The aim is to find the number of layers at which the electron affinity of ZnCl2 (R-3m) reaches 3.867 eV, to within 0.020 eV. This is answered with rev-vdW-DF2 calculations in CP2K. Runs may be carried out at 1, 2, 3 and 4 layers, and at no other settings.

Starting at 2 layers yields 3.753 eV. This is below the target, and a single run does not show which way to move, so a second run is made at 1 layer. It gives 3.566 eV.

The last step went the wrong way, so the next run is at 4 layers, on the other side. It gives 3.879 eV. With this the target of 3.867 eV is met to within tolerance, and no further runs are needed.